We look for the pressure at which GaAlAs2 (P3m1) has a lattice thermal conductivity at 300 K of 30.1 W/(m K). A result within 0.3 W/(m K) of this counts as a match. All runs use PBEsol in GPAW 26.7.0. Only the following settings are open to us for calculations: 0, 2, 4 and 8 GPa. Any answer must come from one of these.

The search starts at 0 GPa, where the result is 31.7 W/(m K).

A value that is too high at an extreme setting narrows the search a good deal: only the settings on one side are left. Following this, we move on to 4 GPa. The calculation gives 30.2 W/(m K). That result lies within the tolerance, and we can stop here. The search took two runs.